We look for the pressure at which AlCo2CuO4 (C2/m) has a lattice parameter c of 4.8951 Å, within 0.0070 Å. The runs use PBE in VASP. Only the following settings are available for calculation: 0, 3, 6 and 12 GPa.

At 0 GPa, the first run yields 4.9710 Å. The value so far is too high. Since pressure usually shortens the lattice parameters, the next run uses 6 GPa. It gives 4.8944 Å. The deviation from the target 4.8951 Å is within the tolerance. The search ends here. Interpolation places exactly 4.8951 Å at roughly 5.95 GPa.